### Finding a crystal with a chosen effective electron mass among crystals of four elements

Using PBE in CP2K, we calculate the effective electron mass of 11 crystals of four elements, one at a time, until we find one at 0.46 mₑ within 0.03 mₑ.

For each candidate, the band gap is already known from earlier calculations. The values are collected in the following table.

```
candidate    structure  band gap (eV)
Cs2Pb2I3Br3       Pmmm          1.367
LaYGa2O6         I-42m          3.424
AlGa2BN4            Pm          2.750
Al4Ga3As3P4        R3m          1.145
Sr2ZrGeO6         C2/m          3.654
Mg4ZrHfO8         C2/m          4.096
Pb6TeSe4S        P-6m2          0.819
RbCaScN2         P-4m2          1.167
Na6InAuS4          R-3          1.039
LuYAl2O6           R32          5.286
LuYGa2O6         I-42m          3.689
```

We can use what earlier results tell us about crystals of four elements. In these, the ones with a larger band gap mostly also have a larger effective electron mass, and this steers the search. First up is LaYGa2O6. Its effective electron mass is 0.36 mₑ. The result is below the target. We therefore move to a larger band gap and try Mg4ZrHfO8 (4.096 eV), which gives 1.20 mₑ. A linear estimate from the last two results suggests a band gap of roughly 3.504 eV. Sr2ZrGeO6, with 3.654 eV, is the nearest candidate left, and its result is 0.45 mₑ. This is the crystal that meets the target, found after three runs.